I wanted to find the biaxial strain in the (0001) plane at which InGaZnO4 (R3m) had a mean nearest-neighbour distance of 2.0012 Å, to within 0.0008 Å, and ran PBE calculations in VASP to find it. Only the settings -2, -1, 0, +1 and +2 % were available for runs, so I could not check anything in between.

My first run was at 0 %. It gave 2.0118 Å. The result so far was too high, and stretching a crystal usually moves its atoms apart. That pointed to -1 % as the next setting, which gave 2.0073 Å. From a linear estimate based on the last two runs, the target lay at about -2.4 %. I used -2 %, the nearest setting available, and got 2.0008 Å. That met the target: at -2 % the value was 2.0008 Å, against 2.0012 Å, after three runs in total.